The question is at which strain along a shortest lattice vector under uniaxial stress the band gap of As2Se3 (single layer) reaches 0.71 eV, within 0.01 eV. Calculations with LDA in GPAW answer it. Calculations are available only at -2.4, -1.2, 0, +1.2 and +2.4 %.

At +2.4 %, the first run gives 0.56 eV. The first run was made at a setting at one end of the range, and its value was too low, so only settings on one side remain. The next run therefore uses 0 %, which gives 0.71 eV. The result falls inside the tolerance. The search is complete.